## Tuning the surface energy of NiCu (R-3m) by thickness of a film with (11-20) faces

At what thickness of a film with (11-20) faces does NiCu (R-3m) have a surface energy of 1.99 J/m², within 0.01 J/m²? MACE-MPA-0 runs in MACE are used to find out. At 5, 6.2, 7.4 and 8.7 Å a run is possible, and at no other setting.

A first calculation at 7.4 Å returns 2.08 J/m².

The value exceeds the target. To find the direction, a second run is made at 6.2 Å. Result: 2.05 J/m².

Going the same way, the search continues at 5 Å. Result: 1.99 J/m².

That is within the tolerance of the target, so the search ends.